Looking among 11 crystals of space group P-6m2 for a maximum zone-centre phonon frequency without LO shift of 372.0 cm⁻¹ within 10.0 cm⁻¹. Maximum zone-centre phonon frequency without LO shift is calculated for one candidate at a time, with PET-OMAD-S in UPET.

The volume per atom of each candidate is known from earlier calculations.

```
candidate  volume per atom (Å³)
ScTi6Mo                   16.97
Al4SbPS3                  20.38
Sc2InCuO4                 13.42
Be3In                     13.13
Y2AlP3                    20.35
CaAlGe                    22.19
LaYO3                     20.67
TaW2CN2                   10.34
HfTi2NbN4                 10.10
W3Mo5N8                    9.90
Li2TlCuS2                 17.95
```

For crystals of space group P-6m2, earlier results link a larger volume per atom mostly to a lower maximum zone-centre phonon frequency without LO shift, which guides the next choice. The first candidate, Al4SbPS3, gives 415.8 cm⁻¹. To bring the result down, CaAlGe was tried, having a larger volume per atom of 22.19 Å³. It gives 373.7 cm⁻¹. This crystal meets the target of 372.0 cm⁻¹ within tolerance. Search ends.